A screen of crystals that contain gallium for a chosen band gap

To find which of 13 crystals that contain gallium reaches a band gap of 0.525 eV within 0.100 eV, the candidates are calculated in turn with PBE in SIESTA 5.4.2. Before these calculations, the structures had been relaxed with a different method, PBEsol. The candidates are listed below together with their mean atomic mass, which does not need to be calculated.

| candidate | structure | mean atomic mass (u) |
|---|---|---|
| GaAgSe2 | I-42d | 84 |
| GaAl3As4 | Amm2 | 56 |
| GaN | wurtzite | 42 |
| Sc4Ga3InN8 | P2/m | 38 |
| Sc4AlGa2InN8 | P2/m | 36 |
| GaIn2N3 | Cmc2_1 | 57 |
| AlGa3AsN3 | Pm | 44 |
| Ga2In2SbP3 | Pm | 73 |
| Y2GaN3 | R3 | 48 |
| Nb2GaRh | Pmmm | 90 |
| Mg3ScGaO6 | R3m | 26 |
| Ga3AlN4 | Pm | 37 |
| Ga7P3N4 | R3m | 46 |

Among crystals that contain gallium, a higher mean atomic mass has mostly gone with a smaller band gap in earlier results. This trend guides the choice of candidates.

The first candidate is Y2GaN3, with a calculated band gap of 1.672 eV. Because the value is too high, the search turns to Ga2In2SbP3, which has a higher mean atomic mass (73 u). The calculation gives 0.000 eV. Since the value is too low, a candidate with a lower mean atomic mass is chosen next. This is GaIn2N3, whose mean atomic mass is 57 u, and its result is 0.441 eV. This crystal is the one that was looked for, so the search ends here.